### Strain along [111] under uniaxial stress as a route to a target mean nearest-neighbour distance in ZnS (zinc blende)

This search looks for the strain along [111] under uniaxial stress at which the mean nearest-neighbour distance of ZnS (zinc blende) equals 2.3139 Å, to within 0.0008 Å. All runs are done with PBEsol in VASP 6.6.1. The available settings are -1.5, -0.75, 0, +0.75 and +1.5 %, and no others can be run.

The first setting is 0 %, and it gives 2.3204 Å. The current result is too high, and stretching a crystal usually moves its atoms apart. The search therefore continues with -0.75 %, which gives 2.3138 Å. This result is close enough to the target, so no further run is needed.